## Identifying a candidate with the required maximum zone-centre phonon frequency without LO shift among crystals of three elements

Among 12 crystals of three elements, one is sought whose maximum zone-centre phonon frequency without LO shift equals 778.80 cm⁻¹ to within 9.00 cm⁻¹. Calculations with r2SCAN in GPAW are made for a single candidate at a time.

Earlier calculations give the following values of volume per atom for the candidates.

```json
[
  {"candidate": "YPdBi", "structure": "half-Heusler", "volume per atom (Å³)": 24.9},
  {"candidate": "CaGa2As2", "structure": "R-3m", "volume per atom (Å³)": 23.1},
  {"candidate": "Li2MgCd", "structure": "F-43m", "volume per atom (Å³)": 19.3},
  {"candidate": "LiCdAg2", "structure": "Heusler", "volume per atom (Å³)": 17.4},
  {"candidate": "Ga2AsP", "structure": "P-4m2", "volume per atom (Å³)": 21.7},
  {"candidate": "Cd2SeS", "structure": "P-6m2", "volume per atom (Å³)": 21.9},
  {"candidate": "GaAlP2", "structure": "P-4m2", "volume per atom (Å³)": 20.6},
  {"candidate": "AlGaCu", "structure": "half-Heusler", "volume per atom (Å³)": 15.7},
  {"candidate": "B3As2P", "structure": "Imm2", "volume per atom (Å³)": 13.0},
  {"candidate": "Li2AlAg", "structure": "F-43m", "volume per atom (Å³)": 15.5},
  {"candidate": "ZnSnSb2", "structure": "I-42d", "volume per atom (Å³)": 31.3},
  {"candidate": "Lu3TlC", "structure": "Pm-3m", "volume per atom (Å³)": 21.4}
]
```

Previous results show a tendency, within crystals of three elements, for a larger volume per atom to go with a lower maximum zone-centre phonon frequency without LO shift. This informs the order in which candidates are examined.

LiCdAg2 is taken first, and its maximum zone-centre phonon frequency without LO shift is 299.28 cm⁻¹.

The result lies below the target. The next choice, Li2AlAg, has a smaller volume per atom of 15.5 Å³ and gives 393.91 cm⁻¹.

The value falls short of the target, so the next candidate should have a smaller volume per atom. B3As2P, at 13.0 Å³, gives 780.37 cm⁻¹.

This is the crystal that was sought, and the search ends here.